The question is at which pressure the lattice parameter a of Ca2Ge (P6_3/mmc) reaches 4.91 Å, within 0.01 Å. Calculations with PET-MAD-S 1.6 in UPET answer it. Only the settings 0, 2, 4 and 8 GPa are available for runs.

The first setting is 0 GPa. It yields 5.09 Å. The last result was too high. It follows from physics that pressure usually shortens the lattice parameters. The search accordingly proceeds to 2 GPa. The run gives 5.04 Å. A linear estimate from the last two runs gives about 7.2 GPa. The closest setting available is 8 GPa. The run there gives 4.91 Å. This value is within the tolerance around the target of 4.91 Å. The search is complete after three runs.